The target is a lattice parameter a of 3.111 Å for V2CuAuSe4 (P-6m2), with a tolerance of 0.020 Å. We vary the pressure and compute each setting with SevenNet-l3i5 in SevenNet. The setup permits runs at 0, 5, 10 and 15 GPa. No intermediate or further settings enter the calculation.

At 0 GPa, the first calculation yields 3.416 Å.

The current value is too high. Since pressure usually shortens the lattice parameters, the search moves to 10 GPa, which gives 3.105 Å. This lies within the tolerance, and the search ends after two runs.